A target substitution energy among cobalt-doped crystals

Which of 14 cobalt-doped crystals has a substitution energy of -0.339 eV, to within 0.070 eV? We calculate the substitution energy with SevenNet-0 in SevenNet, one candidate at a time. The change in volume per atom of each candidate is known from earlier calculations and is listed below.

| candidate | crystal structure | defect | change in volume (%) |
|---|---|---|---|
| RuB2 | Pmmn | Co-doped, cell of 24 atoms | -1.554 |
| ScBSe3 | I-4m2 | Co-doped, −1.5% biaxial strain in the (001) plane, cell of 25 atoms | 1.066 |
| Lu2AgIrBi2 | R3m | Co-doped, cell of 24 atoms | -1.183 |
| Ir3Mo | P6_3/mmc | Co-doped, cell of 24 atoms | -0.932 |
| Sr3CrN3 | P6_3/m | Co-doped, cell of 28 atoms | -0.894 |
| Cu | fcc | Co-doped, cell of 27 atoms | -0.192 |
| BaAl9Fe2 | P6/mmm | Co-doped, cell of 24 atoms | -0.432 |
| Cu5AgSn2 | Amm2 | Co-doped, cell of 32 atoms | -0.421 |
| NbCuWMo | F-43m | Co-doped, cell of 32 atoms | -0.346 |
| Li3Al2Pd3 | Pmm2 | Co-doped, cell of 32 atoms | -1.035 |
| Hf2Cu | I4/mmm | Co-doped, −0.8% biaxial strain in the (001) plane, cell of 27 atoms | -0.368 |
| Ni8Si3Ge | Pm | Co-doped, cell of 24 atoms | -0.347 |
| Ir5Sn7 | I4mm | Co-doped, cell of 36 atoms | -0.789 |
| Al5CuWMo | P4/mmm | Co-doped, cell of 32 atoms | -0.455 |

In earlier results for cobalt-doped crystals, candidates with a larger change in volume per atom have mostly had a lower substitution energy, which points the search in a useful direction. For the first candidate, Co-doped Li3Al2Pd3, the calculation gives 1.349 eV. The result lies above the target. We therefore move to Co-doped Cu, with a larger change in volume per atom of -0.192 %, and obtain 0.732 eV. That is too high, so next we take a crystal with a larger change in volume per atom: Co-doped ScBSe3, whose change in volume per atom is 1.066 %. It gives -0.343 eV. So this crystal is the answer, matching -0.339 eV closely enough.